Finding the biaxial strain in the (001) plane at which ZrCd2 (I4/mmm) reaches a given in-plane stress

We wish to determine the biaxial strain in the (001) plane for which ZrCd2 (I4/mmm) has an in-plane stress of 1.14 GPa, allowing a tolerance of 0.20 GPa. Each trial is a calculation with PET-OMAD-S, carried out in UPET 0.3.1. Runs may be carried out at -3, -1.5, +1.5 and +3 %, and at no other settings.

The calculation at -1.5 %, our starting point, gives -0.86 GPa. We know from physics that more stretching needs more tensile stress. With the present value too low, the appropriate next setting is +3 %, and the calculation there gives 1.98 GPa.

From a linear estimate based on the last two runs, the target should be reached at about +1.7 %. The run at +1.5 %, the nearest possible setting, gives 1.04 GPa. The result is within the tolerance, so the target of 1.14 GPa is met and no further runs are needed.